The question was at which strain along [010] under uniaxial stress V4AgBiO12 (P-1) would have a band gap of 1.57 eV, to within 0.01 eV. Calculations with PBE in CP2K 2026.2 were used to answer it. Runs were possible only at the settings -1.5, 0, +1.5 and +3 %, so the calculations were limited to these values.

A first run was made at 0 %. It gave 1.54 eV.
The value was below the target. Since one run could not show the direction, a second run was made at +1.5 %, which gave 1.52 eV.
A linear estimate based on the last two runs gave about -2.2 %. The run at the nearest available setting, -1.5 %, gave 1.57 eV.
This was within the tolerance of the target, so the search ended.